### Which of the crystals that contain germanium has the wanted effective hole mass

The search covers 13 crystals that contain germanium and seeks an effective hole mass of 1.3 mₑ, within 0.1 mₑ. Each step is one PBEsol calculation in FLEUR MaX-R8.1. All calculations use structures relaxed earlier with PBE. Table: minimum direct gap for each candidate, from earlier calculations.

```
candidate     structure  minimum direct gap (eV)
Sc2GeSe4          I-4m2                     0.67
GeSnN2             Ima2                     1.51
GePbI4             C2/m                     1.37
GeSnO3             Amm2                     2.08
Si5GeC4             I-4                     0.97
HfGeO4          P-42_1m                     2.23
GeO2             rutile                     1.16
ZrPtGe     half-Heusler                     1.72
HfGeO4             Cmmm                     1.44
HfPtGe     half-Heusler                     1.06
Zn2GeSnO6            R3                     1.12
ZrGeO4             Cmmm                     1.22
RbGeIBr2         P4/mmm                     0.39
```

For crystals that contain germanium, a larger minimum direct gap has mostly gone with a larger effective hole mass in earlier results, and the choice follows this.

For Si5GeC4, the first candidate, the effective hole mass is 0.6 mₑ.

Since the value is too low, the next candidate has a larger minimum direct gap: HfGeO4 (Cmmm), with 1.44 eV. Result: 1.7 mₑ.

Linear estimate from the last two results: minimum direct gap about 1.27 eV. The nearest remaining candidate, ZrGeO4 at 1.22 eV, gives 1.7 mₑ.

The value exceeds the target, so the choice moves to a smaller minimum direct gap. HfPtGe (1.06 eV) gives 0.3 mₑ.

A linear estimate puts the target at a minimum direct gap of about 1.17 eV. GeO2, at 1.16 eV, is the nearest remaining candidate and gives 1.3 mₑ.

That is the crystal we were looking for, found after five runs.